Target: a formation energy of −0.538 eV/atom, within 0.080 eV/atom. Candidates: 9 crystals that contain hafnium. Method: PBEsol in GPAW, one candidate per run.

Each candidate has a mean nearest-neighbour distance from earlier calculations. These are listed below.

```
candidate   structure  mean nearest-neighbour distance (Å)
Hf2SeN2         P-3m1                                2.272
Hf3Nb3C2N4       C2/m                                2.216
HfTi2NbN4       P-6m2                                2.152
Sr2HfPbO6        I4/m                                2.180
HfMoAs4            Cm                                2.596
ZrHfCN         P4/mmm                                2.289
Hf2In3Au3        Amm2                                2.904
HfSi2PbO8          P3                                1.692
HfFe2MoSb2        R3m                                2.482
```

Among crystals that contain hafnium, a larger mean nearest-neighbour distance has mostly gone with a higher formation energy in earlier results. The search uses this as a guide.

The first candidate is ZrHfCN. Its formation energy comes out as −1.494 eV/atom. Since the value is below the target, the search moves to a larger mean nearest-neighbour distance. HfMoAs4, at 2.596 Å, yields −0.523 eV/atom. The search ends with this crystal.